# A search among crystals of space group Imm2 for a given minimum direct gap

The target is a minimum direct gap of 1.51 eV, within 0.10 eV, among 10 crystals of space group Imm2. We evaluate the candidates singly with revPBE in SIESTA 5.4.2. The structures come from a prior relaxation with PBE.

The known mean atomic mass of all candidates appears in the table below.

```
candidate   mean atomic mass (u)
NaLaZr2O6                     44
Zn2CdSeS2                     64
CaHfAl2O6                     37
YNbO4                         41
Al4GaAs2P3                    42
SrHfAl2O6                     42
Ga3In2AsP4                    64
BaHfAl2O6                     47
HfAl2PbO6                     54
Ga3AsP2                       58
```

Earlier work on crystals of space group Imm2 shows the minimum direct gap mostly falling as the mean atomic mass rises, so candidates with a higher mean atomic mass are expected to have a smaller minimum direct gap. We begin with CaHfAl2O6, which gives 4.22 eV. Since the value lies above the target, we choose a higher mean atomic mass and calculate HfAl2PbO6 (54 u), which gives 3.43 eV. The result exceeds the target. We therefore pick Zn2CdSeS2, whose mean atomic mass is higher at 64 u, and obtain 1.45 eV. It is the crystal the search is after, so no further candidate is checked.